The aim here is to find the share of Mg replaced by Cd at which MgZnO2 (P3m1) has a volume per atom of 13.809 Å³, within 0.100 Å³. The calculations use PBEsol in GPAW. The available runs cover 0, 33.3, 66.7 and 100 %, and nothing in between or beyond.

The first run, at 0 %, gives 11.857 Å³.

At the end of the range, the first run gave a value that is too low. That leaves settings on one side only. Next is 33.3 %, which gives 12.456 Å³.

The direction was right, the distance not yet. The next run, at 66.7 %, gives 13.109 Å³.

Right direction, too small a step. A run further along, at 100 %, comes out at 13.800 Å³.

It is within the tolerance, so the search is done after four runs.

All runs mentioned so far are collected below, in the order they were carried out.

<table>
<tr><th>share replaced (%)</th><th>volume per atom (Å³)</th></tr>
<tr><td>0</td><td>11.857</td></tr>
<tr><td>33.3</td><td>12.456</td></tr>
<tr><td>66.7</td><td>13.109</td></tr>
<tr><td>100</td><td>13.800</td></tr>
</table>